## Target longitudinal speed of sound among crystals that contain barium

Among 11 crystals that contain barium, one with a longitudinal speed of sound of 2.733 km/s, within 0.100 km/s, is sought. Candidates are calculated one at a time with PBEsol in VASP 6.6.1.

Values of mean nearest-neighbour distance for the candidates, taken from earlier calculations:

| candidate | mean nearest-neighbour distance (Å) |
|---|---|
| BaLiCl3 (cubic perovskite) | 2.593 |
| K2BaS2 (P-3m1) | 3.077 |
| Ba2SO (P4/mmm) | 2.997 |
| BaNa2 (P6_3/mmc) | 3.760 |
| BaSrF4 (P4/nmm) | 2.562 |
| Ba2YNbO6 (Fm-3m) | 2.211 |
| Ba2TiSnO6 (Fm-3m) | 2.160 |
| BaCu2Se2 (I4/mmm) | 2.649 |
| BaCl2 (Pnma) | 3.079 |
| BaNaAs (P-6m2) | 3.050 |
| BaSr2Cl6 (P-6) | 3.014 |

In earlier results for crystals that contain barium, the longitudinal speed of sound is mostly lower where the mean nearest-neighbour distance is larger. Candidates are chosen accordingly.

1. For BaLiCl3, the first candidate, the longitudinal speed of sound is 4.314 km/s.
2. Too high, hence a larger mean nearest-neighbour distance. K2BaS2, at 3.077 Å, gives 3.974 km/s.
3. The result is too high, so BaNa2 follows, with a larger mean nearest-neighbour distance of 3.760 Å. It yields 2.715 km/s.

BaNa2 gives 2.715 km/s, which meets the target of 2.733 km/s, after three runs.